Among 15 crystals that contain niobium, we look for a shear modulus of 139.11 GPa. Anything within 8.00 GPa will do. The shear modulus comes from PET-OMat-S calculations in UPET, done for one candidate after another.

Each candidate's formation energy is known from earlier calculations. The table lists them.

```
candidate,formation energy (eV/atom)
TiTa8NbMo2 (P-1),-0.0490
TaNb5N6 (Amm2),-1.1559
NbAlCuRh (P4mm),-0.4394
TaNbCN (R-3m),-0.8145
Hf3Nb5N8 (Pmm2),-1.3372
ZrNb2MoN4 (P3m1),-0.9017
NbCoNiSi2 (I-4m2),-0.5590
NbVN2 (Pmm2),-1.1189
NbMn (R-3m),0.2865
Ta4Nb4PC7 (Imm2),-0.2113
Hf3NbFe8 (P3m1),-0.2600
Nb2Ge (CdI2 type),-0.0047
TaNb2V3N6 (P-6),-1.0521
Nb3AlCuMo3 (Pmm2),-0.0228
Li2NbVSe6 (P4/m),-0.5863
```

Here a rule from crystals that contain niobium helps. As the formation energy goes up, the shear modulus mostly goes down in these crystals. We choose accordingly.

We start with TaNb2V3N6. The result is 152.88 GPa.

Since the value exceeds the target, the next candidate should have a higher formation energy. This is ZrNb2MoN4, at -0.9017 eV/atom, which yields 150.83 GPa.

Draw a straight line through the last two results. It puts the target at a formation energy of about -0.0419 eV/atom. Of the candidates left, TiTa8NbMo2 comes nearest, at -0.0490 eV/atom. It gives 46.15 GPa.

A linear estimate from the last two results points to a formation energy near -0.8062 eV/atom. The closest remaining candidate is TaNbCN, with -0.8145 eV/atom. Its result is 137.18 GPa.

We have found the crystal we were looking for. The search is over.